Which of 10 crystals that contain cobalt has a Young's modulus of 171.56 GPa, within 5.00 GPa? Each candidate is calculated in turn. The calculations use rigid-ion Morse in LAMMPS. The table below shows the volume per atom for each candidate. These values come from earlier calculations.

| candidate | structure | volume per atom (Å³) |
|---|---|---|
| Li2CoGeO4 | P2/m | 8.950 |
| ZrCoO3 | R-3 | 12.000 |
| MgCo3O4 | C2/m | 9.541 |
| Ti2CoNiO6 | R3 | 10.494 |
| Li2TiCoO4 | C2/m | 9.312 |
| MgCoO2 | P3m1 | 12.023 |
| MgCo4O5 | R3m | 12.035 |
| MgCo3O4 | Cm | 11.999 |
| Li2TiCoO4 | P-1 | 9.134 |
| Li2TiCoO4 | P1 | 9.183 |

Earlier results for crystals that contain cobalt show a trend. Those with a larger volume per atom mostly have a lower Young's modulus. This guides the choice. The rule applies only to crystals that contain cobalt.

First candidate: MgCoO2. The calculation gives 86.55 GPa.

The result is too low. Next comes MgCo3O4 (C2/m), with a smaller volume per atom of 9.541 Å³. Its value is 240.02 GPa.

The last two results suggest, on a straight line, a volume per atom of about 10.648 Å³. The nearest candidate still open is Ti2CoNiO6 (10.494 Å³). Its result is 201.36 GPa.

That is too high. The next candidate has a larger volume per atom. It is MgCo3O4 (Cm), with a volume per atom of 11.999 Å³. It gives 89.48 GPa.

No crystal was found. By the guiding rule, the volume per atom should lie between 10.494 Å³ and 11.999 Å³. None of the remaining candidates has a volume per atom in that window. The nearest value was 201.36 GPa, for Ti2CoNiO6. The target was 171.56 GPa.